Sought is the biaxial strain in the (100) plane at which In6Sb3As2P (Cm) has a density of 6.22 g/cm³, within 0.01 g/cm³. Calculations with PBE in SIESTA are used. Runs are restricted to -1, -0.5, 0, +0.5 and +1 %, and no other settings can be used.

Starting at 0 %, the result is 6.25 g/cm³. It is known that stretching a crystal usually lowers its density. With the current value too high, +0.5 % was therefore chosen next, and 6.22 g/cm³ was obtained. With this, 6.22 g/cm³ is matched within the tolerance after two runs, and the search is closed.